For Zr3Al (Cu3Au type), I'm looking for the pressure that gives a density of 6.010 g/cm³ ± 0.030 g/cm³, using PET-MAD-S 1.6 in UPET 0.3.1. Calculations were possible at 0, 2, 4, 6 and 8 GPa, and at no other settings.

First run at 0 GPa: 5.882 g/cm³. Pressure raises the density. Given that the value is too low, 2 GPa is the sensible next setting, and it gives 6.021 g/cm³. That meets the target of 6.010 g/cm³ within the tolerance. The search is finished.